Which biaxial strain in the (010) plane gives Ta3NbN4 (Imm2) a mean nearest-neighbour distance of 2.218 Å, within 0.001 Å? Runs with PBEsol in VASP settle it. Runs are possible only at the following settings: -0.5, 0, +0.5 and +1 %.

The search starts at 0 %, with a result of 2.213 Å.

The current value is too low. It is known that stretching a crystal usually moves its atoms apart. This points to +0.5 %, and the run there gives 2.218 Å. The result lies within the tolerance, so no further run is needed.